In this example we ask at which pressure the mean nearest-neighbour distance of HfTaGeO6 (Imm2) reaches 2.0892 Å, within 0.0010 Å. We answer the question with calculations using r2SCAN in VASP 6.6.1. The calculations can be carried out only at the following settings: 0, 5, 10 and 15 GPa.

A first calculation is made at 10 GPa. The result is 2.0800 Å.

Our result is too low, and we use what is known to decide the next step. As pressure usually brings the atoms closer together, the appropriate setting is 5 GPa. With it we obtain 2.0893 Å.

This lies within the tolerance, and we stop the search at this point.